### A search among crystals that contain mercury for a given effective hole mass

The task is to find, among 12 crystals that contain mercury, a crystal with an effective hole mass of 0.506 mₑ, within 0.030 mₑ. Candidates are calculated one at a time with PBE+D3(BJ) in VASP.

Previously calculated values of band gap are as follows.

| candidate | structure | band gap (eV) |
|---|---|---|
| CdHg3Br8 | Pmm2 | 1.5 |
| CdHg3Br8 | P-42m | 1.5 |
| ZnCdHg2I8 | I-42m | 1.5 |
| CdHgI4 | P-4m2 | 1.5 |
| CdHgBr2Cl2 | P2_1/m | 2.0 |
| CdHgBr4 | C2/m | 1.8 |
| MgHgS2 | P3m1 | 0.8 |
| ZnHgCl4 | P-4m2 | 2.3 |
| HgIBr | P-4m2 | 0.9 |
| CaHgCl4 | P-4m2 | 1.4 |
| HgPbSe2 | R3m | 0.6 |
| ZnHgI4 | P-4m2 | 1.5 |

In earlier results for crystals that contain mercury, the effective hole mass is mostly larger when the band gap is larger. This relation is used to select the next candidate.

1. The calculation for ZnHgCl4, chosen first, gives an effective hole mass of 1.141 mₑ.
2. The value lies above the target, so CdHg3Br8 (Pmm2), whose band gap is smaller at 1.5 eV, is calculated next. It gives 0.662 mₑ.
3. A straight line through the last two results puts the target at a band gap of about 1.2 eV. Of the remaining candidates, CaHgCl4 comes nearest (1.4 eV) and gives 1.152 mₑ.
4. The result of CaHgCl4 did not follow the working rule and moved away from the target. Other factors besides the band gap are involved, and further candidates are calculated. With the result too high, the search turns to a smaller band gap. MgHgS2, with 0.8 eV, gives 0.345 mₑ.
5. The linear estimate from the last two results is a band gap of about 0.9 eV. HgIBr, with 0.9 eV, is the nearest remaining candidate. Its result is 0.504 mₑ.

The search ends here, since this crystal meets the target within the tolerance.